I searched 10 crystals that contain calcium for a density of states near the Fermi level of 1.3 states/eV per atom within 0.1 states/eV per atom. The density of states near the Fermi level of each candidate was computed individually with PBEsol in Quantum ESPRESSO.

I list below the mean nearest-neighbour distance of the candidates, as known from earlier calculations.

| candidate | structure | mean nearest-neighbour distance (Å) |
|---|---|---|
| SrCa | P4/mmm | 4.016 |
| Ca2ZrTaO6 | P4/mmm | 2.170 |
| CaCuO2 | P4/mmm | 2.052 |
| Ca2Ir2O5 | P4/mmm | 2.112 |
| CaBi2 | Cmcm | 3.252 |
| CaFeO3 | cubic perovskite | 2.017 |
| Ca2VFeO6 | P4/mmm | 1.999 |
| CaIrSi3 | I4mm | 2.494 |
| CaRu2Ge2 | I4/mmm | 2.585 |
| Ca2CuCl2O2 | I4/mmm | 2.304 |

Earlier results for crystals that contain calcium show that those with a larger mean nearest-neighbour distance mostly have a higher density of states near the Fermi level, and I used this to guide the choice. I began with CaCuO2, which gave 0.2 states/eV per atom. As the result was below the target, the next candidate needed a larger mean nearest-neighbour distance. SrCa, with 4.016 Å, gave 1.2 states/eV per atom. With this result inside the tolerance, this crystal is the one sought, found after two runs.